**Determination of the biaxial strain in the (001) plane yielding a specified volume per atom for Ni2Pt2SiGe3 (Pm)**

Calculations with MACE-MPA-0 in MACE 0.3.16 were used to find the biaxial strain in the (001) plane at which Ni2Pt2SiGe3 (Pm) attains a volume per atom of 14.764 Å³, within 0.020 Å³. Calculations can be performed only at the following settings: -2, -1, 0, +1 and +2 %.

A first run was made at 0 % and gave 14.890 Å³. Because stretching a crystal usually gives it more volume, a value that is too high indicates on which side the next setting should lie. Accordingly, -1 % was tried, with a result of 14.776 Å³. The target of 14.764 Å³ was thus met within the tolerance, and no further runs were made.